This search concerns Al2Cu (I4/mcm). We want its mean nearest-neighbour distance to come to 2.4843 Å, within 0.0020 Å, by choosing the thickness of a film with (101) faces. Each setting is calculated with PBE in Quantum ESPRESSO. Only a fixed set of settings is available. These are 3.8, 5.7, 7.6 and 9.5 Å.

The first run is at 5.7 Å. It gives 2.4897 Å. We are above the target. With one run, the trend is unknown. The next run is at 9.5 Å and gives 2.5165 Å.

The result moved away from the target. We therefore try 3.8 Å, in the other direction. The result is 2.4849 Å. This value is close enough to the target. No further runs are needed.

The table below lists all runs described above, in the order in which they were made.

```
thickness (Å)  mean nearest-neighbour distance (Å)
5.7                                         2.4897
9.5                                         2.5165
3.8                                         2.4849
```